## LuPO4 (I4_1/amd): finding the right pressure for a target lattice parameter a

We want the lattice parameter a of LuPO4 (I4_1/amd) at 6.7085 Å, within 0.0090 Å, and need the pressure that gets us there. Method: PBEsol, program: GPAW. The available settings are limited to 0, 3, 6 and 12 GPa, and the answer must be sought among these.

The first run, at 0 GPa, gives 6.8075 Å.

The value so far is too high. Since pressure usually shortens the lattice parameters, the next run uses 6 GPa, which gives 6.7115 Å. Good enough. At 6 GPa the result is 6.7115 Å, so we stop here after two runs.